**Searching crystals that contain thallium for a chosen bulk modulus**

Here we look for a crystal with a bulk modulus of 43.0 GPa, within 3.0 GPa, among 13 crystals that contain thallium. One candidate at a time is calculated with PET-OMAD-S using UPET.

Since the formation energy of each candidate was calculated earlier, we can list it right away:

| candidate | structure | formation energy (eV/atom) |
|---|---|---|
| Tl3BiSe3 | R3m | -0.31 |
| Mg4TlSb | R-3m | -0.19 |
| TlCN2 | P6_3/mmc | 0.36 |
| Tl2Bi2Te3Se | Cm | -0.31 |
| Sr2InTlCd4 | R-3m | -0.26 |
| NaTlSb2Se4 | C2/m | -0.48 |
| TlPbI3 | cubic perovskite | -0.58 |
| Tl2BrCl | Fd-3m | -0.92 |
| NaTlSb2S4 | C2/m | -0.51 |
| LiTlSe2 | I-42d | -0.59 |
| Na4TlBrCl4 | R-3m | -1.62 |
| InTlPt | half-Heusler | -0.23 |
| Tl2Pt10AsP | Pmmm | -0.19 |

What do earlier results for crystals that contain thallium tell us? Mostly, a higher formation energy goes together with a higher bulk modulus, and we will let this guide the choice.

To start, we calculate TlPbI3 and obtain 19.6 GPa.

This is too low, so a crystal with a higher formation energy is taken next: Tl3BiSe3, with -0.31 eV/atom. It gives 22.8 GPa.

That falls short, so the next candidate is Mg4TlSb, with a higher formation energy of -0.19 eV/atom. Its result is 42.2 GPa.

This crystal matches the target, which ends the search after three runs.